Using VASP with PBE, I searched for the share of Be replaced by Zn at which the volume per atom of BeS (zinc blende) comes to 20.4 Å³, within 0.3 Å³. The runs are limited to the following settings: 0, 25, 50, 75 and 100 %.

Run 1 at 75 % comes out at 18.6 Å³. The value is below the target, but one run says nothing about the slope. A second run at 100 % gives 20.2 Å³. That meets the target of 20.4 Å³ within the tolerance. The search is finished.